Among 8 films that contain lanthanum, the task is to identify a crystal whose ionisation energy equals 5.63 eV within 0.10 eV. Each candidate in turn is calculated with WC in SIESTA. The geometries were taken from an earlier relaxation with PBE.

Earlier calculations provide the band gap of each candidate, and the table below summarises them.

| candidate | crystal structure | film | band gap (eV) |
|---|---|---|---|
| LaClO(100) | P4/nmm | 10.3 Å | 4.085 |
| LaNbSi2O8(100) | I-4m2 | 10.4 Å | 2.315 |
| La2LuYO6(11-20) | P3m1 | 7.6 Å | 3.187 |
| LaCuO2(10-10) | R-3m | 6.7 Å | 0.407 |
| LaYO3(11-20) | P3m1 | 7.6 Å | 3.364 |
| LaAlO3(100) | I4/mcm | 5.4 Å | 3.747 |
| LaSi(010) | Pnma | 4.0 Å | 0.219 |
| La2YSc3In3N9(010) | – | 7 Å, La at the surface | 1.101 |

Among films that contain lanthanum, earlier results show that those with a larger band gap mostly also have a higher ionisation energy. This trend guided the choice of candidates.

The first candidate is LaSi(010), and its ionisation energy comes out as 2.17 eV. With the result too low, LaAlO3(100) is chosen next for its larger band gap of 3.747 eV. It gives 5.62 eV. Since this lies within the tolerance, the crystal in question is the one sought, and the search stops after two runs.